## Search over strain along [010] under uniaxial stress for a target density in TaVCr3N5 (Cm)

The target is a density of 8.803 g/cm³ for TaVCr3N5 (Cm), within 0.009 g/cm³. To find the strain along [010] under uniaxial stress that gives it, runs with PBEsol in VASP were made. Only the following settings are available for the runs: 0, +1.2, +2.4 and +3.6 %.

The first run, at 0 %, gives 8.865 g/cm³. It is known that stretching a crystal usually lowers its density. As the current value is too high, the next setting is +2.4 %, and it gives 8.738 g/cm³. The last two runs, joined by a straight line, point to about +1.2 %. Taking the nearest setting, +1.2 %, gives 8.801 g/cm³. Since the result falls within the tolerance of the target, the search ends.